Here we look for a crystal with a density of 13.70 g/cm³, within 0.40 g/cm³, among 13 crystals that contain nitrogen. One candidate at a time is calculated with PBEsol using Quantum ESPRESSO.

To guide the choice, the table below gives the known mean atomic mass for every candidate.

```
candidate    structure  mean atomic mass (u)
Zr2HfCN2          P3m1                 66.83
Zr3Nb2WN6         Cmmm                 60.61
In8SbAs4PN2         P1                 87.44
ZrW3N4           Pm-3m                 87.35
Y2ScGaN4           R3m                 43.56
Ta4NbN5           Amm2                 88.67
Ga3InN4             Cm                 47.50
Ta2WCN2           P3m1                 97.63
Nb7CrN8          P-3m1                 50.90
ZrCoN2            R-3m                 44.54
WN             WC type                 98.92
Y2Nb2SeSN4        P3m1                 53.07
TiMo2CN2         P-3m1                 46.63
```

Since earlier results for crystals that contain nitrogen show that a higher mean atomic mass mostly comes with a higher density, the mean atomic mass gives us a hint about where to look.

Starting with WN, the calculation yields 16.30 g/cm³. Because the result is too high, we choose ZrW3N4, whose mean atomic mass of 87.35 u is lower. Its result is 13.97 g/cm³. Here we have found the crystal we wanted, after two runs.